Which of the crystals that contain potassium has the volume per atom we want

Among 15 crystals that contain potassium, is there one whose volume per atom comes to 44.6 Å³, within 1.0 Å³? The volume per atom of each candidate is worked out in turn, using r2SCAN+D4 in VASP.

What we do know beforehand is the mean atomic mass of every candidate, as follows.

| candidate | mean atomic mass (u) |
|---|---|
| KI (rock salt) | 83.0 |
| KBr (rock salt) | 59.5 |
| CsKH2F4 (I422) | 31.3 |
| KCl (rock salt) | 37.3 |
| K4Br3Cl (Im-3m) | 53.9 |
| K2Se (antifluorite) | 52.4 |
| K2O (antifluorite) | 31.4 |
| K4ICl3 (Pm-3m) | 48.7 |
| KBr (P6_3/mmc) | 59.5 |
| KN3 (R-3m) | 20.3 |
| K3NaTe2O6 (P-3) | 41.0 |
| CsKBi2O6 (Fm-3m) | 68.6 |
| KBr (CsCl type) | 59.5 |
| K2IBr (P4/mmm) | 71.2 |
| KCl (CsCl type) | 37.3 |

Earlier results for crystals that contain potassium show that those with a higher mean atomic mass mostly have a larger volume per atom as well, which helps to guide the choice.

The first candidate is CsKH2F4, with a volume per atom of 16.0 Å³. The result falls short, pointing to a crystal with a higher mean atomic mass. We take K2IBr, at 71.2 u, and obtain 35.0 Å³. To bring the value up, the next choice has a higher mean atomic mass: KI, at 83.0 u, giving 43.9 Å³. With 43.9 Å³, KI hits the target of 44.6 Å³, after three runs in total.